For Hf3NbO8 (Amm2), the strain along [010] under uniaxial stress is varied until the mean nearest-neighbour distance equals 2.068 Å within 0.001 Å. All runs use PET-OMat-S in UPET. Runs are restricted to the settings -3, -2, -1 and 0 %.

The search begins at 0 %, which gives 2.071 Å. The value so far is too high. Since stretching a crystal usually moves its atoms apart, -2 % was run next. It gave 2.064 Å. A linear estimate from the last two runs puts the target near -0.9 %. The closest setting available is -1 %, which gives 2.068 Å. The target of 2.068 Å is met within the tolerance. The search is complete after three runs.

The runs are collected in the following table, in the order in which they were carried out.

| strain (%) | mean nearest-neighbour distance (Å) |
|---|---|
| 0 | 2.071 |
| -2 | 2.064 |
| -1 | 2.068 |